Which of 12 crystals of space group P2_1/m that contain nitrogen had a lattice parameter b of 3.07 Å, within 0.06 Å? To find out, we calculated the lattice parameter b of one candidate at a time, using SevenNet-l3i5 in SevenNet.

To guide the search, we used the mean atomic mass, which was already known for all candidates. The table below gives it.

| candidate | mean atomic mass (u) |
|---|---|
| Hf2GeN4 | 69 |
| BaCNClO | 43 |
| Zr2N2O | 45 |
| YSc2N3 | 37 |
| HfTi2N3 | 53 |
| GeSn2N4 | 52 |
| Ge2SnN4 | 46 |
| BaCSNCl | 46 |
| Si2GeN4 | 26 |
| Ge2SiN4 | 33 |
| BaTeCNCl | 65 |
| SiGeSnN4 | 39 |

We used a trend seen in earlier results for crystals of space group P2_1/m that contain nitrogen: those with a higher mean atomic mass mostly had a larger lattice parameter b. This guided which candidate we picked.

1. Our first calculation was for YSc2N3, which gave 3.29 Å.
2. The result was above the target. We therefore picked Ge2SiN4, with a lower mean atomic mass of 33 u, and got 3.05 Å.

This crystal met the target of 3.07 Å within the tolerance, so we stopped.